This workflow searches for the biaxial strain in the (0001) plane that brings the density of In2AsP (R3m) to 4.98 g/cm³ (tolerance 0.01 g/cm³). Each run is a GFN1-xTB calculation in tblite 0.8.0. Only the settings -2.4, -1.2, 0, +1.2 and +2.4 % are available for runs in this workflow.

We start at 0 %, which gives 5.11 g/cm³. Because stretching a crystal usually lowers its density and the current value is too high, the workflow selects +1.2 % as the next setting. It returns 5.05 g/cm³. A linear estimate from the last two results puts the target at roughly +2.6 %, so the next run is at +2.4 %. It gives 4.98 g/cm³. The result is close enough to 4.98 g/cm³, and the search stops here after three runs.